## GeBi2Te2S2 (I-4m2): pressure for a specified change in volume per atom

This search finds the pressure for which GeBi2Te2S2 (I-4m2) reaches a change in volume per atom of -11.2 %, with a tolerance of 0.4 %. Runs use MACE-MPA-0 in MACE 0.3.16. Runs are possible only at 2, 4, 6 and 8 GPa.

The first run, at 6 GPa, gives -9.1 %. This is too high, and one run does not show which direction lowers it. A second run at 2 GPa gives -3.7 %. From a straight line through the last two points, the target lies near 7.6 GPa. At 8 GPa, the nearest setting, the result is -11.3 %. That meets the target within the tolerance. The search stops here after three runs.

The following table summarizes each run in the sequence in which it was carried out.

\begin{tabular}{lr}
\hline
pressure (GPa) & change in volume (\%) \\
\hline
6 & -9.1 \\
2 & -3.7 \\
8 & -11.3 \\
\hline
\end{tabular}